The aim is to find, among 9 crystals that contain germanium, a crystal whose longitudinal speed of sound equals 5.8 km/s to within 0.2 km/s. Candidates are evaluated successively by PBEsol calculations with VASP 6.6.1.

The following table gives the volume per atom of the candidates, taken from previous calculations.

| candidate | volume per atom (Å³) |
|---|---|
| Si3Ge2Sn (Imm2) | 23.06 |
| MgHgGe2As4 (I-4) | 24.89 |
| Si9Ge (I-4) | 20.30 |
| CoSiGe (P4/mmm) | 13.50 |
| YTaGe2O8 (I-4m2) | 11.84 |
| CsGeI2Br (P4/mmm) | 37.99 |
| CsGeF3 (R3c) | 20.86 |
| CaGe2 (CdI2 type) | 22.52 |
| HfSiGe2O8 (Cmmm) | 9.75 |

Among crystals that contain germanium, previous calculations indicate that a larger volume per atom generally accompanies a lower longitudinal speed of sound, and the selection is made accordingly.

1. The search starts with HfSiGe2O8, which gives 7.8 km/s.
2. The result being too high, the search proceeds to Si9Ge, whose volume per atom of 20.30 Å³ is larger. It returns 8.0 km/s.
3. For Si9Ge, the value departed from the target against expectation, so the volume per atom alone does not determine the outcome. The search proceeds nonetheless. With the result too high, MgHgGe2As4 is selected for its larger volume per atom (24.89 Å³). Its calculated value is 4.1 km/s.
4. A linear estimate from the two most recent results suggests a volume per atom of approximately 22.89 Å³. The nearest remaining candidate is Si3Ge2Sn, with 23.06 Å³, which yields 5.7 km/s.

After four runs, Si3Ge2Sn is found to meet the target, with 5.7 km/s.